### Finding a target electron affinity within films that contain strontium

The task is to find, among 10 films that contain strontium, a crystal whose electron affinity is 2.01 eV, within 0.07 eV. Each candidate is calculated in turn with HSE06@PBE as implemented in GPAW. All structures used here were relaxed beforehand with PBEsol.

As a starting point, the table below gives the band gap of each candidate, taken from earlier calculations.

```
candidate              crystal structure                     film  band gap (eV)
Rb3Sr3C3S2O7F3(11-20)                  –    8 Å, S at the surface           4.23
SrCaSn(010)                         Pnma                   10.3 Å           0.55
Sr2PdO3(001)                           –  13 Å, Sr at the surface           2.10
BaSrO4(100)                       Pmn2_1                    7.6 Å           3.91
SrCO3(001)                          Pnma                   16.8 Å           5.24
Sr4Sb2O(100)                      I4/mmm                    9.9 Å           0.89
SrCa2F6(100)                      I4/mmm                    3.9 Å           7.94
Sr2InPO6(110)                      Fm-3m                    8.2 Å           1.73
SrCaSi(010)                         Pnma                    9.8 Å           0.69
Sr3As4(010)                         Fdd2                   13.3 Å           1.19
```

The choice of the next candidate follows a tendency seen in earlier results for films that contain strontium, where a larger band gap mostly goes with a smaller electron affinity.

Starting with SrCaSi(010), we obtain an electron affinity of 2.34 eV. This is too high, so a crystal with a larger band gap comes next: Sr3As4(010), whose band gap is 1.19 eV. It gives 2.51 eV. Against the expected trend, Sr3As4(010) moves the result away from the target, which shows that the band gap is not all that counts. We continue the search. With the result above the target, we continue with Sr2PdO3(001), whose band gap is larger at 2.10 eV. It gives 2.05 eV. This value agrees with the target of 2.01 eV within the tolerance, so this crystal is the one looked for.